The aim is to find the biaxial strain in the (010) plane that brings the volume per atom of ZrNb3O8 (Cmmm) to 10.621 Å³, within 0.030 Å³. This is done by a sequence of calculations with r2SCAN in VASP 6.6.1. The settings open to calculation are restricted to 0, +1.2, +2.4 and +3.6 %.

The starting point is 0 %, for which 10.437 Å³ is found. The value obtained so far is too low. Since stretching a crystal usually gives it more volume, the next run is made at +2.4 %, which gives 10.767 Å³. A straight line through the last two runs reaches the target at about +1.3 %. The nearest available setting is +1.2 %, which gives 10.602 Å³. Since this falls within the tolerance, the search is complete, three runs having been made.